## Searching crystals of space group R3m that contain arsenic for a target minimum optical phonon frequency

The task is to find which of 8 crystals of space group R3m that contain arsenic has a minimum optical phonon frequency of 52.03 cm⁻¹, to within 1.00 cm⁻¹. We work through the candidates one by one. The calculations use PBE+D3(BJ) in CP2K 2026.2. Earlier calculations give the volume per atom for each candidate. They are listed in the table below.

```
candidate    volume per atom (Å³)
AlBSbAs                    20.933
InBSbAs                    23.268
Ga2In2Bi3As                33.088
Al5As3P2                   21.816
Ga2AsP                     21.648
Al2AsP                     21.517
InBBiAs                    24.784
In2AsP                     27.297
```

Among crystals of space group R3m that contain arsenic, a larger volume per atom mostly goes with a lower minimum optical phonon frequency. This is known from earlier results. It guided my choice. For In2AsP, the first candidate, we get 42.90 cm⁻¹. This is too low. So we pick a crystal with a smaller volume per atom: InBBiAs, with 24.784 Å³. It gives 47.22 cm⁻¹. The last two results give a linear estimate of about 21.986 Å³ for the volume per atom. Among those left, Al5As3P2 is nearest, at 21.816 Å³. It gives 54.94 cm⁻¹. We draw a straight line through the last two results. It meets the target at a volume per atom of about 22.935 Å³. The nearest remaining crystal is InBSbAs (23.268 Å³). Its result is 51.89 cm⁻¹. It meets the target within the tolerance. The search needed four runs to find this crystal.